For NbWMo2Ge8 (Pmmm), we look for the strain along [100] under uniaxial stress that brings the volume per atom to 15.893 Å³, allowing a deviation of 0.010 Å³, and we do so by running PBE calculations in CP2K. Here the choice is limited: a run can be performed at -1, 0, +1 and +2 %, and at no other setting.

Starting at 0 %, we obtain 15.864 Å³. We know that stretching a crystal usually gives it more volume. With the current value too low, this points us toward +2 %, and the run there gives 16.010 Å³. Because the target sits between the results at 0 % and +2 %, we next try +1 %, between those settings, and find 15.936 Å³. No available setting meets the target of 15.893 Å³. It lies between the results for 0 % and +1 %, which are neighbours, but both miss the tolerance. Of these, 0 % comes closest with 15.864 Å³, and linear interpolation places the target at about +0.4 %.